To find a crystal among 8 crystals of space group P6_3/mmc whose minimum direct gap is 2.197 eV, within 0.050 eV, we run HSE06+D3 calculations in VASP 6.6.1 for one candidate at a time.

We begin from the mean nearest-neighbour distance of each candidate, known from earlier calculations and shown in the table below.

```
candidate  mean nearest-neighbour distance (Å)
WSe2                                    2.5141
InS                                     2.5152
GaSe                                    2.4526
GaS                                     2.3270
AlS                                     2.3012
WS2                                     2.3909
N                                       1.1024
MoSe2                                   2.5057
```

Since earlier results for crystals of space group P6_3/mmc show that a larger mean nearest-neighbour distance mostly goes with a smaller minimum direct gap, this trend serves as a guide in the search. The search opens with InS, whose minimum direct gap is 1.776 eV. This is too low, so we turn to a crystal with a smaller mean nearest-neighbour distance: GaSe, with 2.4526 Å. It gives 1.950 eV. Since the result is too low, we move to WS2, whose mean nearest-neighbour distance of 2.3909 Å is smaller. Its result is 2.325 eV. A search of this kind can end without a result, and this one did. The rule that steered the search, together with the values already obtained, places the wanted mean nearest-neighbour distance between 2.3909 Å and 2.4526 Å. None of the remaining candidates lies in that interval, and the closest result, 2.325 eV, belonged to WS2.